We determine at what strain along [110] under uniaxial stress the transverse strain of In2SbAs (P-4m2) comes to -0.393 % within a tolerance of 0.040 %. The calculations are carried out with SevenNet-l3i5+D3(BJ) in SevenNet. Runs are available at -1, -0.5, +0.5 and +1 % and at no other setting.

At -0.5 %, the starting point of the search, the result is 0.193 %. As the current result is too high and a crystal that is stretched in one direction usually shrinks across it, the search continues on the side this indicates, with +1 %. That run gives -0.385 %. That is close enough to the target, so the search stops at this point, having taken two runs.